A hunt through crystals that contain tin for a given band gap

Among 8 crystals that contain tin, we search for one with a band gap of 0.62 eV, within 0.10 eV, calculating each candidate in turn with HSE06@PBE in GPAW 26.7.0. Before these calculations, r2SCAN relaxes the crystal structures.

Below, each candidate appears with its known mean atomic mass.

| candidate | mean atomic mass (u) |
|---|---|
| Cs2BaSnBr2Cl4 (I4/mmm) | 82.35 |
| ZrHfSiSnO8 (I-4m2) | 45.38 |
| SiSn2PbO8 (P2) | 50.06 |
| HfGeSn2O8 (Pmmm) | 51.38 |
| Ge2SnO6 (C2/c) | 40.00 |
| SnPb2Te2Se (P-3m1) | 144.55 |
| Ge4SnTe5 (Cm) | 104.72 |
| SiSn3O8 (Immm) | 42.68 |

Earlier results for crystals that contain tin show that those with a higher mean atomic mass mostly have a smaller band gap. This trend guides the choice of candidates.

Cs2BaSnBr2Cl4 goes first, with a band gap of 4.05 eV. That is too high, so we pick a crystal with a higher mean atomic mass: SnPb2Te2Se, with 144.55 u. It gives 0.60 eV. That matches the target of 0.62 eV, and the search ends after two runs.